Using LDA in Quantum ESPRESSO 7.5, I went through 10 crystals that contain strontium one at a time to find one with a Young's modulus of 299.82 GPa, allowing 9.00 GPa. I started from the formation energy values that earlier calculations had produced for the candidates:

```
candidate         structure  formation energy (eV/atom)
SrLa3            Cu3Au type                      0.1253
SrPb3S4               Pm-3m                     -1.0637
BaSrTi2O6             Fm-3m                     -3.5412
LiSrH3     cubic perovskite                     -0.6880
SrO               rock salt                     -3.1084
SrIn2H2               P-3m1                     -0.4152
Sr2CaF6               P-3m1                     -4.1913
SrTiO3     cubic perovskite                     -3.5792
Sr4TeS3               Pm-3m                     -2.1057
SrCaTi2O6             Fm-3m                     -3.5352
```

I relied on a trend seen in earlier results for crystals that contain strontium: a higher formation energy mostly came with a lower Young's modulus.

The first candidate was SrLa3, and its Young's modulus came out as 38.83 GPa. The result was below the target, so the next candidate needed a lower formation energy. I chose SrTiO3 (-3.5792 eV/atom), which gave 314.90 GPa. From a linear estimate based on the last two results, the target corresponded to a formation energy of roughly -3.3768 eV/atom. The closest remaining candidate was SrCaTi2O6, at -3.5352 eV/atom, which gave 304.31 GPa. Since that was close enough to 299.82 GPa, this crystal was the one sought.